Adjusting the biaxial strain in the (0001) plane to reach a required volume per atom of Ta5Cr3Al2C6 (P3m1)

The question is at which biaxial strain in the (0001) plane the volume per atom of Ta5Cr3Al2C6 (P3m1) reaches 12.21 Å³, within 0.03 Å³. This is answered by calculations with PBE in VASP. Calculations can be carried out at -1.5, 0, +1.5 and +3 % only.

Starting at -1.5 %, the result is 11.78 Å³. The value so far is too low. Since stretching a crystal usually gives it more volume, the next run uses 0 %, which gives 11.98 Å³. A straight line through the last two runs reaches the target at about +1.7 %. The nearest available setting is +1.5 %, which gives 12.20 Å³. That lies within the tolerance, and no further runs were needed.